Matching a wanted formation energy within crystals of space group Cm that contain sulfur

The target is a formation energy of −0.409 eV/atom, within 0.030 eV/atom. The candidates are 8 crystals of space group Cm that contain sulfur. Each is calculated in turn with optB88-vdW in CP2K. The table below lists the known mean atomic mass of each candidate.

| candidate | mean atomic mass (u) |
|---|---|
| Cd4SeS3 | 78.10 |
| TiSn2Se3S3 | 68.71 |
| VWS4 | 60.50 |
| Bi3SbTe4S2 | 132.32 |
| Bi3SbTeSe3S2 | 117.73 |
| ZrMoS4 | 52.57 |
| HfSn2Se3S3 | 83.22 |
| ZrSn2Se3S3 | 73.53 |

Among crystals of space group Cm that contain sulfur, a higher mean atomic mass mostly goes with a higher formation energy. Earlier results show this. We use it to pick the next candidate. HfSn2Se3S3 is calculated first. Its formation energy is −0.745 eV/atom. Too low. The next candidate needs a higher mean atomic mass. We take Bi3SbTeSe3S2, at 117.73 u. The result is −0.393 eV/atom. This crystal meets the target of −0.409 eV/atom. The search stops here.